Among 11 films that contain silicon, one is sought whose work function lies within 0.040 eV of 3.700 eV. Each candidate is calculated in turn with PBEsol in the unnamed code. For each candidate, the mean nearest-neighbour distance is already available from previous calculations, as follows.

| candidate | crystal structure | film | mean nearest-neighbour distance (Å) |
|---|---|---|---|
| Ni2SiGe(010) | Pmc2_1 | 5.6 Å | 2.2578 |
| YNi2Si2(100) | I4/mmm | 7.9 Å | 2.3654 |
| Sc2Pt3Si2(010) | – | 13 Å, Sc at the surface | 2.5227 |
| Co2CuAgSi4(010) | – | 11 Å, Ag at the surface | 2.3016 |
| LaCoSi(100) | – | 8 Å, Si at the surface | 2.4367 |
| Si4C(010) | C2/m | 3.5 Å | 1.9219 |
| VCoSi(010) | Pnma | 3.5 Å | 2.2118 |
| HfNiSi2(100) | Pmn2_1 | 3.8 Å | 2.3855 |
| VCo2WSi2(010) | Pmc2_1 | 20.4 Å | 2.3185 |
| Nb2VSi6(001) | C222 | 19.5 Å | 2.5182 |
| WSiC2(11-20) | R3m | 7.7 Å | 1.8867 |

Earlier results for films that contain silicon show that those with a larger mean nearest-neighbour distance mostly have a smaller work function. This guides the choice of candidates.

The calculation of Ni2SiGe(010), as first candidate, yields 4.519 eV. Above target. Next: Sc2Pt3Si2(010), larger mean nearest-neighbour distance (2.5227 Å). Result: 3.712 eV. This is the crystal that was sought, and the search ends.